### Matching a target minimum direct gap within a set of crystals that contain bromine

Which of 11 crystals that contain bromine has a minimum direct gap of 1.774 eV, within 0.200 eV? Candidates are calculated one after another with G0W0@PBE, run in ABINIT. A separate PBE+D3(BJ) relaxation preceded these calculations. For guidance, the already known mean atomic mass of every candidate is tabulated below.

```
candidate,mean atomic mass (u)
Ca2H2BrCl (P4mm),32.92
Mg2BrCl3 (P3m1),39.14
MgBr2 (CdI2 type),61.37
HgIBr (P-4m2),135.80
MgIBr (P3m1),77.04
InAuBr4 (C2/m),105.23
LiBiBr4 (C2/m),89.26
Sn2I3Br (P3m1),116.34
Li2CuBr2Cl (P3m1),45.45
LiInI2Br2 (P2/m),89.23
CdHgI2Br2 (P-4m2),121.10
```

Among crystals that contain bromine, a higher mean atomic mass has mostly gone with a smaller minimum direct gap in earlier results. The choice is guided by this.

LiBiBr4 is calculated first. Its minimum direct gap comes out as 3.920 eV. Too high. Next comes CdHgI2Br2, whose mean atomic mass is higher (121.10 u). Result: 2.380 eV. A linear estimate from the last two results places the target near a mean atomic mass of 133.63 u. The closest remaining candidate, HgIBr at 135.80 u, gives 1.663 eV. HgIBr meets the target of 1.774 eV with 1.663 eV, after three runs.